Our candidates are 13 crystals that contain tin. The goal is a minimum direct gap of 0.62 eV, within 0.10 eV. Each calculation uses r2SCAN in VASP 6.6.1 and covers one crystal. We already know the volume per atom of each candidate from earlier calculations:

| candidate | structure | volume per atom (Å³) |
|---|---|---|
| Si5Ge3Sn2 | Cm | 23.378 |
| SrSnO3 | Cmcm | 13.309 |
| WSnO5 | Pmm2 | 14.023 |
| Si5SnC6 | R3 | 11.165 |
| SrCaSn2O6 | Imm2 | 12.973 |
| Ge2SnTe3 | P-3m1 | 28.401 |
| Ge3Sn2Te4Se | R3m | 28.976 |
| ZnSnO3 | R32 | 11.433 |
| Sn2Pb3Te3Se2 | I4mm | 31.941 |
| ZnSnP2 | I-42d | 22.565 |
| BaZr2SnO6 | I-42m | 14.368 |
| Ge2SnO6 | C222 | 18.353 |
| Si10GeSn5 | P2 | 24.403 |

Among crystals that contain tin, a larger volume per atom mostly goes with a smaller minimum direct gap, according to earlier results. That helps us pick the next candidate. Our first calculation is for BaZr2SnO6. It gives 3.03 eV. We are above the target. So we look for a larger volume per atom. Ge2SnTe3, at 28.401 Å³, gives 0.16 eV. The linear estimate from the last two results is a volume per atom of about 26.152 Å³. Si10GeSn5, at 24.403 Å³, is the nearest one left. Its result is 0.15 eV. This is further from the target than before, even though Si10GeSn5 was chosen by the rule of thumb. Clearly the volume per atom is not the only thing that matters. We keep going. We are below the target. So we look for a smaller volume per atom. ZnSnP2, at 22.565 Å³, gives 1.27 eV. A straight line through the last two results puts the target at a volume per atom of about 23.632 Å³. Of the crystals left, Si5Ge3Sn2 comes nearest, at 23.378 Å³. It gives 0.56 eV. This is the crystal we were looking for.